Searching among crystals of space group P1 for a wanted transverse speed of sound

Among 11 crystals of space group P1, I searched for the one whose transverse speed of sound is 4.64 km/s, with a tolerance of 0.10 km/s. I calculated the transverse speed of sound for each candidate in turn using PET-OMat-S in UPET 0.3.1. The following table shows the volume per atom of the candidates, as known from earlier calculations.

```
candidate,volume per atom (Å³)
GaIn5As2P4,26.426
YSc2InN4,12.739
MgZnCd2Te3S,31.177
Al2TeSe2,28.563
Si3Ge2SnPb2C4,17.733
Si20Ge2SnPb,21.878
Zn2HgSe3,23.361
Li2AlGaTeSe3,25.451
MgZnSiGeN4,11.288
Li6Sb2SeS5,21.217
AlGa2In3As6,26.532
```

Among crystals of space group P1, a larger volume per atom mostly goes with a lower transverse speed of sound, according to earlier results. This helped me decide which candidate to try.

My first calculation was for Si3Ge2SnPb2C4, with a result of 2.35 km/s.

The value was too low. I therefore picked MgZnSiGeN4, with a smaller volume per atom of 11.288 Å³, and got 4.69 km/s.

That meets the target of 4.64 km/s within the tolerance, so this is the crystal I wanted, found after two runs.